The task is to bring the strain normal to the plane of CoRu4 (R-3m) to 1.111 %, within 0.100 %, by changing the biaxial strain in the (0001) plane. Each run is a PBE calculation in Quantum ESPRESSO. We can only run the calculation at -2.4, -1.2, +1.2 and +2.4 %. No other settings are available.

Our first calculation is at +1.2 %. It yields −0.571 %. So far the result is too low. Because a crystal that is stretched in a plane usually gets thinner across it, the next setting is −1.2 %. It gives 0.560 %.

By a straight line through the last two runs, the target lies near −2.4 %. The nearest setting is −2.4 %. It yields 1.102 %. This meets the target. The search is over after three runs.